Al6Co2Ni3Cu (Pmm2): locating a target shear modulus as a function of share of Ni replaced by Pt

This search addresses the share of Ni replaced by Pt at which Al6Co2Ni3Cu (Pmm2) attains a shear modulus of 74.1 GPa (tolerance 0.9 GPa), using UPET 0.3.1 at the PET-OMat-S level. The search was confined to the discrete settings 0, 33.3, 66.7 and 100 %.

At 100 %, a value of 56.5 GPa is obtained. The value from the first run at an extreme setting was found to be too low, which left settings on one side only. 66.7 % was taken next and gave 64.4 GPa. Linear estimation based on the last two runs gives a setting of about 26 %. The run at 33.3 %, the closest available, results in 67.7 GPa. The previous step brought the value closer to the target without reaching it. Continuing to 0 % gives 74.5 GPa. With this value, the target of 74.1 GPa is reached within the tolerance after four runs, and the search was stopped.